## Finding the strain along [1-100] under uniaxial stress that gives YScO3 (P6_3/mmc) a target volume per atom

This search asks at which strain along [1-100] under uniaxial stress the volume per atom of YScO3 (P6_3/mmc) reaches 13.89 Å³, within 0.01 Å³. MACE-MPA-0 calculations in MACE 0.3.16 answer it. A run is possible at -0.8, 0, +0.8 and +1.6 %, and at no setting in between or beyond.

At 0 %, the first calculation yields 13.86 Å³.

So far the result is too low. Because stretching a crystal usually gives it more volume, the next run uses +0.8 % and obtains 13.89 Å³.

This lies within the tolerance, so the search stops.